Control of the in-plane stress of MgO (wurtzite) by way of the biaxial strain in the (10-10) plane

The aim is to find the biaxial strain in the (10-10) plane at which MgO (wurtzite) has an in-plane stress of -1.8 GPa, to within 0.2 GPa. Each run uses rigid-ion Morse in LAMMPS. Only the settings -2, -1, +1 and +2 % can be computed.

Starting at +2 %, the calculation returns 2.2 GPa. The value so far is too high. Since more stretching needs more tensile stress, the next setting is -1 %. It gives -1.0 GPa. A linear estimate from the last two results puts the target near -1.8 %. The closest setting available, -2 %, gives -1.9 GPa. This meets the tolerance. The search is complete.